Finding the strain along [100] under uniaxial stress that gives Al2GaInN4 (P-42m) a chosen transverse strain

Here we search for the strain along [100] under uniaxial stress that brings the transverse strain of Al2GaInN4 (P-42m) to 0.517 %, to within 0.070 %. Each trial is a calculation with PET-OMat-S in UPET. Only -2, -1, +1 and +2 % are available as settings for the runs, and any answer must be chosen from among them.

A first run at -2 % gives us 0.690 %. Because the current value is too high, we need to push it the other way. Here a basic physical fact helps: a crystal that is stretched in one direction usually shrinks across it. Following it, we choose -1 % and obtain 0.337 %. No setting hits the target 0.517 % within the tolerance. It lies between the results for -2 % and -1 %, two neighbouring settings, and -2 % is the nearer of them, with 0.690 %. A straight line between those two results would meet the target at about -1.5 %.